Exercise: finding a wanted substitution energy among chlorine-doped crystals

Exercise: search 16 chlorine-doped crystals for a substitution energy of 1.9 eV. The tolerance is 0.2 eV. We calculate one candidate at a time with PBEsol in VASP. For each candidate, the change in volume per atom is known from earlier work. We list them here.

```
candidate   crystal structure                                                               defect  change in volume (%)
PtRuO4                   Cmmm                                           Cl-doped, cell of 24 atoms                   4.2
Ti2N                 I4_1/amd                                           Cl-doped, cell of 30 atoms                   3.0
NiSbS                   P2_13                                           Cl-doped, cell of 24 atoms                   1.2
ZrHf3C3N                  R3m                                           Cl-doped, cell of 32 atoms                   2.2
Zr2SN2               P6_3/mmc                                           Cl-doped, cell of 30 atoms                   1.0
NbNO                   P2_1/c                                           Cl-doped, cell of 24 atoms                   4.0
RuS2                     Pa-3                                           Cl-doped, cell of 24 atoms                   0.8
MgSe                 wurtzite                                           Cl-doped, cell of 36 atoms                   0.9
ZrSiS                  P4/nmm                                           Cl-doped, cell of 24 atoms                   0.5
NiS2                     Pa-3                                           Cl-doped, cell of 24 atoms                   0.5
Sr3AlO                  Pm-3m                                           Cl-doped, cell of 40 atoms                   3.8
CdSn2Te2Se               P3m1                                           Cl-doped, cell of 24 atoms                   0.7
MgZnS2                  P-4m2  Cl-doped, +1.5% biaxial strain in the (001) plane, cell of 32 atoms                   1.4
ZrHf2CN2                 P3m1                                           Cl-doped, cell of 24 atoms                   2.9
Zr2As3Se                 P4mm                                           Cl-doped, cell of 24 atoms                  -0.1
BAs               zinc blende                                           Cl-doped, cell of 54 atoms                   0.8
```

For chlorine-doped crystals, earlier results link the change in volume per atom to the substitution energy. A larger change in volume per atom mostly comes with a higher substitution energy. The search follows this trend.

The first candidate is Cl-doped Zr2SN2. Its substitution energy comes out as 0.4 eV. That value is too low. A larger change in volume per atom should help, so we try Cl-doped ZrHf3C3N (2.2 %). The result is 1.8 eV. That is close enough to 1.9 eV. This crystal is our answer.